Calculations with PBEsol in the unnamed plane-wave code are used to determine the biaxial strain in the (010) plane at which the maximum zone-centre phonon frequency without LO shift of NbWCN (Pmm2) equals 718.2 cm⁻¹, within 4.0 cm⁻¹. Only a limited set of settings is available for the calculations, namely -4.5, -3, -1.5 and 0 %.

The search is begun at 0 %, where 669.5 cm⁻¹ is found. A result that is too low was obtained at the extreme setting used first. Hence only the settings on the remaining side need be considered. With -3 %, the value 719.4 cm⁻¹ is found. Since this lies within the tolerance, no further run is needed.